### Dependence of the Debye temperature of BP (wurtzite) on the pressure

The question here is which pressure gives BP (wurtzite) a Debye temperature of 1079.1 K, within 2.0 K. It is answered by a series of PBEsol calculations in Quantum ESPRESSO. Calculations are available only at the settings 0, 4, 8 and 16 GPa.

At 0 GPa, the first calculation yields 1066.5 K. The result of the first run, made at an end of the range, is too low. Only settings on one side are left, and 4 GPa comes next, giving 1079.5 K.

The result falls within the tolerance, which ends the search after two runs. An interpolation between the calculated points places the exact value of 1079.1 K at roughly 3.88 GPa.